For ScPb2BiO6 (P4/mmm), we looked for the pressure at which the lattice parameter a was 4.1648 Å, give or take 0.0030 Å. We ran CHGNet 0.3.0 in the chgnet package at one setting after another. We could only run calculations at 0, 1.5, 3 and 6 GPa, so we limited the search to these settings.

We started at 0 GPa and got 4.2246 Å. At this point the value was too high. We knew that pressure usually shortens the lattice parameters, so we chose 1.5 GPa as the next setting, on the side that this pointed to. It gave 4.2093 Å.

A straight line through the last two runs reached the target at about 5.9 GPa. The nearest setting available was 6 GPa, which gave 4.1649 Å. That result fell within the tolerance of the target, and we ended the search after three runs.

Here are all of the runs from this walkthrough, listed in the order they were made.

```
pressure (GPa)   a (Å)
0               4.2246
1.5             4.2093
6               4.1649
```